### On the biaxial strain in the (010) plane required for a prescribed density of SiC (Pmm2)

We determine the biaxial strain in the (010) plane at which the density of SiC (Pmm2) reaches 2.99 g/cm³ to within 0.01 g/cm³, using SevenNet-0 calculations performed with SevenNet. The set of settings at which runs were possible comprises -1.2, 0, +1.2 and +2.4 % and no others.

An initial calculation at 0 % yields 3.09 g/cm³. The value obtained so far is too high. Since stretching a crystal usually lowers its density, the next run used +1.2 %, which gave 3.04 g/cm³. A straight line through the last two runs reaches the target at approximately +2.4 %. The nearest available setting, +2.4 %, gives 2.99 g/cm³. The result agrees with the target of 2.99 g/cm³ within the tolerance, which concludes the search.